To see where the density of In5Ni2AuPd2 (Pm) comes to 9.868 g/cm³ within 0.020 g/cm³, I varied the biaxial strain in the (001) plane and calculated each case with PBEsol in VASP. Runs are possible only at -2, -1, 0, +1 and +2 %.

I began with +1 %, which gave 9.960 g/cm³. The value so far was too high. Since stretching a crystal usually lowers its density, I knew which side to go to, and the next run at +2 % gave 9.871 g/cm³. This meets the target of 9.868 g/cm³ within the tolerance, and I ended the search after two runs.